### Searching among crystals of three elements for a crystal with a set Young's modulus

Which of 11 crystals of three elements has a Young's modulus of 326.1 GPa, within 10.0 GPa? I calculate the Young's modulus with MACE-MPA-0 in MACE 0.3.16, one candidate at a time.

The table gives the volume per atom of each candidate, taken from earlier calculations.

| candidate | volume per atom (Å³) |
|---|---|
| FeNi2Pt (P3m1) | 12.8 |
| Al4BiSb3 (Pmm2) | 30.7 |
| CoCu3Sb2 (P4mm) | 15.6 |
| Pt3Ir5Si4 (P3m1) | 15.0 |
| Cu2AgSn (Cmcm) | 16.1 |
| SnSiO4 (Pnc2) | 10.2 |
| ZrHf3N4 (P4/mmm) | 11.8 |
| Ti4Cu3Ir (P4/mmm) | 14.6 |
| Ti5CN4 (C2/m) | 9.6 |
| NiAuPb4 (I422) | 24.6 |
| Zr2HfN3 (P2_1/m) | 12.0 |

The choice follows what earlier results show for crystals of three elements, namely that the Young's modulus tends to fall as the volume per atom rises. The search begins with Cu2AgSn. Its Young's modulus is 49.8 GPa. Since this falls short, the next candidate should have a smaller volume per atom. I choose Ti5CN4, at 9.6 Å³, and get 456.6 GPa. A linear estimate from the last two results gives a volume per atom of roughly 11.7 Å³. The closest remaining candidate is ZrHf3N4 (11.8 Å³), which yields 329.2 GPa. With this crystal the search is complete after three runs.